The task is to find which of 11 crystals of space group P3m1 that contain carbon has a longitudinal speed of sound of 7.506 km/s, within 0.100 km/s. The longitudinal speed of sound is calculated for one candidate at a time, with PET-OMat-S in UPET. Each candidate's mean atomic mass is given in the following table.

```
candidate    mean atomic mass (u)
TaNb2CN2                     67.8
ZrTi2CN2                     37.8
Ti3Al2Mo3C4                  44.5
HfMoC                        95.5
Ta2W3CN4                     98.1
V3WSi2C2                     52.1
TaSi7C8                      29.6
Ti2MoCN2                     38.6
TaCr3CN3                     48.9
HfNb3Mo2C3                   76.1
SiC2                         17.4
```

The candidates are crystals of space group P3m1 that contain carbon. For such crystals of space group P3m1 that contain carbon, earlier results link a higher mean atomic mass with a lower longitudinal speed of sound in most cases. The choice relies on this link. The search starts with V3WSi2C2. The result is 7.056 km/s. That is too low. The next candidate has a lower mean atomic mass. It is Ti3Al2Mo3C4, with a mean atomic mass of 44.5 u. It gives 7.511 km/s. It matches the target of 7.506 km/s. The search stops after two runs.